Target: a volume per atom of 13.5 Å³ for TiCoSi (P-62m), to within 0.1 Å³. Variable: share of Si replaced by Ge. Calculations: PBE, the unnamed code. Calculations are available only at 0, 33.3, 66.7 and 100 %.

At 33.3 %, the calculation yields 13.2 Å³. Below target, direction unknown. A second run at 0 % gives 13.0 Å³. The value moved away from the target. A run at 66.7 %, on the opposite side, gives 13.5 Å³. This is within the tolerance of the target, and the search ends.